**Searching crystals of space group P4_2/mnm for a given density**

Among 14 crystals of space group P4_2/mnm, we look for one with a density of 3.03 g/cm³, to within 0.20 g/cm³. Each candidate is calculated in turn, with MACE-MPA-0 in MACE.

For each candidate we already know the mean atomic mass, shown in the table below.

```
candidate  mean atomic mass (u)
NiF2                         32
AlN                          20
WS2                          83
MgO                          20
Ga3Fe                        66
MgAs2O6                      30
MgTa2O6                      54
GeO2                         35
SiO2                         20
NbO2                         42
Be3B2O6                      13
CoSb2O6                      44
Ta2FeO6                      57
SnO2                         50
```

We can use a trend from earlier results. For crystals of space group P4_2/mnm, the density is mostly higher where the mean atomic mass is higher.

First up is CoSb2O6, with a density of 6.28 g/cm³. Since the result is above the target, we pick AlN, with a lower mean atomic mass of 20 u. Result: 3.06 g/cm³. This is the crystal we were looking for, found after two runs.